# Matching a wanted formation energy among crystals that contain magnesium

We look among 11 crystals that contain magnesium for a formation energy of -0.60 eV/atom, within 0.09 eV/atom. The formation energy is computed for a single candidate at a time, using PBEsol in the unnamed plane-wave code.

For each candidate, the mean nearest-neighbour distance comes from earlier calculations. They are listed here.

\begin{tabular}{lrr}
\hline
candidate & structure & mean nearest-neighbour distance (Å) \\
\hline
MgCd2Hg3S6 & Cm & 2.50 \\
MgCd3S4 & I-42m & 2.47 \\
CaNdMg4 & F-43m & 3.24 \\
MgNiO3 & R-3 & 1.89 \\
Mg2Hg2TeSe3 & R3m & 2.62 \\
Mg2Zn3SeS4 & R3m & 2.36 \\
MgSiO3 & Pnma & 1.84 \\
Mg2CdHg2Te5 & C222 & 2.80 \\
Ca3MgO4 & P4/mmm & 2.23 \\
Mg2ZrTiO6 & P4/mmm & 2.10 \\
Mg4Al3InP4O20 & P1 & 1.66 \\
\hline
\end{tabular}

Earlier results for crystals that contain magnesium show a pattern. Those with a larger mean nearest-neighbour distance mostly have a higher formation energy. This guides the choice of the next candidate.

For MgNiO3, the first candidate, the formation energy is -1.57 eV/atom. That is too low. So the next crystal should have a larger mean nearest-neighbour distance. We pick Mg2Zn3SeS4, with 2.36 Å. It gives -1.02 eV/atom. A linear estimate points to a mean nearest-neighbour distance near 2.72 Å. The nearest remaining candidate is Mg2CdHg2Te5, with 2.80 Å. Its result is -0.46 eV/atom. A straight line through the last two results puts the target at a mean nearest-neighbour distance of about 2.69 Å. Of the crystals left, Mg2Hg2TeSe3 comes closest, at 2.62 Å. It gives -0.61 eV/atom. This crystal is the one that was sought, and the search stops.